The task is to find, among 9 films that contain sulfur, one whose electron affinity is 3.539 eV within 0.080 eV. The electron affinity comes from PBE0@PBE calculations in GPAW 26.7.0, run for one candidate at a time. Before these calculations, the structures had been relaxed with PBE.

The band gap of each candidate is already known from earlier calculations:

| candidate | crystal structure | film | band gap (eV) |
|---|---|---|---|
| RuGeS(100) | Pmn2_1 | 7.4 Å | 0.4 |
| ZnCd2SeS2(11-20) | P3m1 | 4.1 Å | 3.9 |
| Mg3TeSeS(11-20) | P3m1 | 4.3 Å | 4.5 |
| PbS(001) | rock salt | 6.0 Å | 2.9 |
| LiPS3(110) | C2/m | 16.9 Å | 3.8 |
| Ba4In2Te2S5(100) | P4/mbm | 4.2 Å | 3.2 |
| Mg2SO(110) | P4/mmm | 19.4 Å | 5.1 |
| SrMgS2(001) | – | 12 Å, Mg at the surface | 3.3 |
| SnS2(001) | Fd-3m | 5.3 Å | 2.8 |

The choice follows a trend seen in earlier results for films that contain sulfur: those with a larger band gap mostly have a smaller electron affinity.

First up is SnS2(001). Its electron affinity comes out at 4.215 eV. The last result lies above the target. Going to a larger band gap, the choice is LiPS3(110) with 3.8 eV, giving 3.675 eV. The straight line through the two most recent results crosses the target at a band gap of about 4.1 eV. ZnCd2SeS2(11-20), at 3.9 eV, is the closest candidate left and gives 3.188 eV. No hit this time. The computed values point to a band gap between 3.8 eV and 3.9 eV for the crystal we are after, and no remaining candidate sits in that range. LiPS3(110) came closest with 3.675 eV.